The aim is to find the share of Cd replaced by Mg at which CdO (rock salt) has a volume per atom of 10.980 Å³, within 0.200 Å³. Each run is a CHGNet 0.3.0 calculation in the chgnet package. The available settings are 0, 25, 50, 75 and 100 %, and no others can be run.

Starting at 100 %, the calculation gives 9.641 Å³. The result of the first run, taken at an end of the available settings, is too low. This leaves the settings on one side only. With 50 %, the calculation gives 11.987 Å³. By a linear estimate from the last two runs, the target lies at about 71 %. The next run uses the nearest setting, 75 %, and gives 10.972 Å³. This is within the tolerance. The search is complete.